## Selecting from crystals that contain germanium by elastic constant C44

Among 9 crystals that contain germanium, I searched for one whose elastic constant C44 is 69.3 GPa to within 5.0 GPa. Each candidate was calculated separately with PET-OMat-S in UPET.

The table below gives the volume per atom of each candidate, taken from earlier calculations.

| candidate | structure | volume per atom (Å³) |
|---|---|---|
| Co3PdSi3Ge | R3 | 12.1 |
| PtRuSiGe | P4mm | 14.8 |
| CdRhGe3 | I4mm | 19.2 |
| ZnGeN2 | R3m | 11.9 |
| Pd3Pt2Ge2Sn3 | P3m1 | 20.8 |
| HfNbGe2 | R-3m | 19.1 |
| Si6Ge7Sn2C | P3m1 | 22.2 |
| Si7GeC8 | R3m | 10.7 |
| Si4GeC5 | I-4 | 10.8 |

I guide the choice by a trend seen in earlier results for crystals that contain germanium: those with a larger volume per atom mostly have a lower elastic constant C44.

I started with Si6Ge7Sn2C and obtained 25.7 GPa. Since the value falls short of the target, I took CdRhGe3, whose volume per atom is smaller at 19.2 Å³. The result was 12.7 GPa. Contrary to the rule of thumb, CdRhGe3 lies further from the target. The volume per atom is evidently not all that counts, and I went on with further candidates. To bring the value up, I picked Co3PdSi3Ge, with a smaller volume per atom (12.1 Å³), and got 70.0 GPa. This is the crystal the search was meant to find, and no further candidates need checking.